# Biaxial strain in the (0001) plane as a means of setting the volume per atom of LiTa2AgO6 (R32)

The aim here is to find the biaxial strain in the (0001) plane for which LiTa2AgO6 (R32) has a volume per atom of 11.23 Å³, within 0.03 Å³, using PBEsol calculations in VASP 6.6.1. Runs are limited to -1.5, 0, +1.5 and +3 %, and no intermediate settings are available.

At +3 %, the starting point, the result is 11.77 Å³.

Physically, stretching a crystal usually gives it more volume. As the value so far is too high, the next run was made with +1.5 %, which yields 11.58 Å³.

A straight line through the last two runs reaches the target at about −1.3 %. The nearest available setting is −1.5 %, which gives 11.21 Å³.

This lies within the tolerance, and the search is complete after three runs in total.

All runs mentioned in this section appear in the table that follows, arranged in the order of their execution.

```
strain (%)  volume per atom (Å³)
3                          11.77
1.5                        11.58
−1.5                       11.21
```